At which biaxial strain in the (0001) plane does the volume per atom of MgGaInO4 (R3m) reach 11.7 Å³, within 0.1 Å³? PET-OMat-S calculations in UPET 0.3.1 are used to find out. No settings other than -3, -1.5, 0, +1.5 and +3 % can be run.

The first run, at 0 %, gives 12.1 Å³. Because stretching a crystal usually gives it more volume, a value that is too high points to -3 % as the next setting. That run gives 11.7 Å³. This meets the target within the tolerance, which ends the search.